Search over thickness of a film with (110) faces for a target electron affinity in BeS (zinc blende)

This report covers a search for the thickness of a film with (110) faces that gives BeS (zinc blende) an electron affinity of 3.777 eV within 0.020 eV, based on PBE calculations in Quantum ESPRESSO. The available settings are limited to 5.2, 8.6, 12.1 and 15.5 Å, and no runs are possible in between.

A first run at 8.6 Å gives a value of 3.818 eV.

Above target. A run at 5.2 Å is added to determine the direction and returns 4.307 eV.

Since the last step increased the deviation, the search switches to 12.1 Å, which yields 3.769 eV.

The search ends here, since the result is close enough to the target. Total: three runs.